# Finding the biaxial strain in the (0001) plane that gives AlGaBiSb (P3m1) a desired strain normal to the plane

At which biaxial strain in the (0001) plane does the strain normal to the plane of AlGaBiSb (P3m1) come to -0.463 %, within a tolerance of 0.060 %? To answer this, a series of PBE calculations was run in VASP. Calculations are available only at -1.5, -0.75, +0.75 and +1.5 %, so the answer can be given only in terms of these settings.

The search begins at -0.75 %, where the calculation yields 0.305 %. The present value is too high. Given that a crystal that is stretched in a plane usually gets thinner across it, the appropriate step is towards +0.75 %, and the run at that setting returned -0.296 %. A linear estimate from the two latest runs gives about +1.17 % for the target, and the nearest available setting, +1.5 %, produces -0.599 %. The search ends without a setting that meets the tolerance. The target of -0.463 % lies between the results at the neighbouring settings +0.75 % and +1.5 %, yet neither comes close enough, the nearer being +1.5 % with -0.599 %. A straight line between the two results would reach the target at about +1.16 %.